Which strain along [100] under uniaxial stress brings the band gap of Sc2GeTe2Se2 (I-4m2) to 0.40 eV? We accept results within 0.01 eV. Each run is done with VASP at the r2SCAN level. The list of possible settings is fixed: 0, +0.75, +1.5 and +2.25 %. Runs at other settings are not possible.

Run 1 is at 0 % and gives 0.34 eV. The opening run used one end of the settings. Its value is below what we want. Only the settings on one side can help now. With +0.75 %, the result is 0.37 eV.

Drawing a straight line through the last two results gives about +1.50 %. The next run is at +1.5 %, the nearest option. The result is 0.40 eV. The result falls within the tolerance. The search is done, with three runs in total.